Screening films that contain oxygen by electron affinity

Using r2SCAN+D3(BJ)-ATM in the unnamed plane-wave code, the electron affinity was calculated for one candidate at a time, to find which of 10 films that contain oxygen reaches 3.1 eV, within 0.1 eV.

Previous calculations already provide the band gap for all candidates. They are collected in the table.

| candidate | crystal structure | film | band gap (eV) |
|---|---|---|---|
| MgZn2O3(11-20) | P3m1 | 6.5 Å | 2.28 |
| HfSiO4(110) | I4_1/amd | 11.6 Å | 5.18 |
| Sc6TeO12(10-11) | R-3 | 11.8 Å | 3.52 |
| Ta2O5(010) | Cmmm | 6.5 Å | 2.43 |
| SrTa2O6(11-20) | P-31m | 7.9 Å | 4.73 |
| HfO2(101) | P4_2/nmc | 14.6 Å | 4.78 |
| Zr5Si5S4O16(001) | – | 13 Å, S at the surface | 1.68 |
| SnO2(110) | Pbcn | 7.3 Å | 2.02 |
| BiVO4(101) | I4_1/a | 4.7 Å | 3.49 |
| YNbO4(010) | C2/c | 10.9 Å | 3.95 |

The choice is guided by earlier results for films that contain oxygen. In these, crystals with a larger band gap mostly have a smaller electron affinity.

A first calculation for BiVO4(101) yields an electron affinity of 3.4 eV.

Above the target, so the search turns to a larger band gap. For YNbO4(010), with a band gap of 3.95 eV, the result is 3.5 eV.

With YNbO4(010) the value went the wrong way, contrary to the rule of thumb. Clearly the band gap does not decide everything, and the search goes on. Since the value is too high, the next candidate should have a larger band gap. That is SrTa2O6(11-20), at 4.73 eV, and it yields 3.1 eV.

This crystal is the one we were looking for, so the search stops here.